## Biaxial strain in the (100) plane needed for a chosen volume per atom in InTlSeS (P4/mmm)

We looked for the biaxial strain in the (100) plane at which the volume per atom of InTlSeS (P4/mmm) comes to 26.140 Å³, allowing a tolerance of 0.050 Å³. Each run used PBE in VASP 6.6.1. Calculations are available only at the following settings: 0, +1.2, +2.4 and +3.6 %.

Starting from 0 %, the first result is 25.550 Å³.
The value so far is too low. Since stretching a crystal usually gives it more volume, the next setting to try is +1.2 %, which gives 25.831 Å³.
From the last two runs, a linear estimate places the target at about +2.5 %. At +2.4 %, the closest available setting, the result is 26.134 Å³.
The search is finished: the result lies within the tolerance, reached in three runs.